Using PBE+D3(BJ) in Quantum ESPRESSO 7.5, we look for the biaxial strain in the (0001) plane that brings the band gap of LiAlO2 (R-3m) to 6.181 eV, with a tolerance of 0.040 eV. The available settings are limited to -1, 0, +1 and +2 %.

Our first try is at 0 %, which gives 6.473 eV. That is too high, and a single run doesn't tell us which way to go, so a second run is made at +1 %. It gives 6.186 eV. The result is close enough to the target, so we are done after two runs.